Finding the pressure that sets the band gap of Ta2O5 (I4/mmm)

We ask at which pressure the band gap of Ta2O5 (I4/mmm) reaches 2.188 eV, within 0.008 eV. r2SCAN+rVV10 calculations in VASP answer this. We used structures relaxed with PBEsol. Calculations are available only at 0, 2.5, 5 and 7.5 GPa.

The first run, at 7.5 GPa, gives 2.250 eV.

The search began at an end of the available settings. That result exceeds the target. The next candidate is 5 GPa, on the only side left. It yields 2.192 eV. It matches the target of 2.188 eV within the tolerance. No further runs are needed.